## The biaxial strain in the (10-10) plane at which MgO (wurtzite) reaches the wanted minimum optical phonon frequency

The aim was a minimum optical phonon frequency of 145.90 cm⁻¹ for MgO (wurtzite), within 0.80 cm⁻¹, by adjusting the biaxial strain in the (10-10) plane. All runs were rigid-ion Morse calculations in LAMMPS. The set-up only allows runs at -2, -1, 0, +1 and +2 %, so I can't check any intermediate values.

Starting at 0 %, I obtained 160.08 cm⁻¹. That is above the target. To see which way the value moves, a second run was needed, and at +1 % it gave 152.57 cm⁻¹. Going by a straight line through the two most recent runs, the target should lie near +1.9 %. I used the nearest available setting, +2 %, which gave 145.78 cm⁻¹. That falls within the tolerance, so no further runs were needed.